### Selecting from crystals of three elements by their shear moduli

This section searches 9 crystals of three elements for a crystal with a shear modulus of 30.5 GPa, to within 4.0 GPa. Each candidate in turn is calculated in tblite with GFN1-xTB.

As a starting point, the mean nearest-neighbour distance of each candidate is taken from earlier calculations and shown in the table.

```
candidate         mean nearest-neighbour distance (Å)
B3AsN2 (C2/m)                                  1.5702
Cu3I2Br (Cm)                                   2.6077
Ga4SbAs3 (Amm2)                                2.5157
NaAg4Br5 (C2/m)                                2.8612
Cu2HgBr4 (I-42m)                               2.5198
Si3PbC4 (Pmm2)                                 1.9513
CuAg3Br4 (R-3m)                                2.8472
Si2SnN4 (Imma)                                 1.8458
HfSi4C5 (Cm)                                   1.9438
```

For crystals of three elements, earlier results link a larger mean nearest-neighbour distance to a lower shear modulus in most cases. The choice of the next candidate follows this rule.

1. A first calculation, for Cu2HgBr4, yields a shear modulus of 7.4 GPa.
2. Since the value falls short of the target, the search moves to Ga4SbAs3, whose mean nearest-neighbour distance of 2.5157 Å is smaller. Its result is 26.3 GPa.
3. Below the target as it is, this result calls for a crystal with a smaller mean nearest-neighbour distance. The choice falls on Si3PbC4, with 1.9513 Å, which gives 112.9 GPa.

In this case the search yields no crystal that meets the requirement. According to the calculations and the rule that directed the choice of candidates, the mean nearest-neighbour distance sought lies between 1.9513 Å and 2.5157 Å. None of the untried crystals has a value there. The closest of the results, 26.3 GPa, was obtained for Ga4SbAs3 in the course of three runs.